**Search for the share of Ni replaced by Pd that gives Cs2Ni3Se4 (Fmmm) a target formation energy**

The search concerns Cs2Ni3Se4 (Fmmm): which share of Ni replaced by Pd gives a formation energy of -0.6880 eV/atom, within 0.0050 eV/atom? It is carried out with PBE in CP2K. Runs can be performed at the following settings only: 0, 33.3, 66.7 and 100 %.

A first run at 0 % gives -0.6500 eV/atom. The result from the first run, made at one end of the settings, is too high. The search is thus confined to one side, and 33.3 % follows. The value obtained is -0.6848 eV/atom. This is within the tolerance of the target, and the search ends.